## Setting the mean nearest-neighbour distance of SiC (R3m) by varying the strain along [1-100] under uniaxial stress

Sought: the strain along [1-100] under uniaxial stress that brings the mean nearest-neighbour distance of SiC (R3m) to 1.877 Å, within 0.001 Å. Each run uses PET-MAD-S 1.6 in UPET. The available settings are -3, -2, -1 and 0 %. No other setting can be run.

First, -3 %: the run gives 1.859 Å. It is known that stretching a crystal usually moves its atoms apart. Because the current value is too low, the next run used -2 % and obtained 1.867 Å. A linear estimate puts the target at roughly -0.8 %, so the next run is at -1 %, the closest setting. It gives 1.877 Å. Since the result is within the tolerance, the search ends.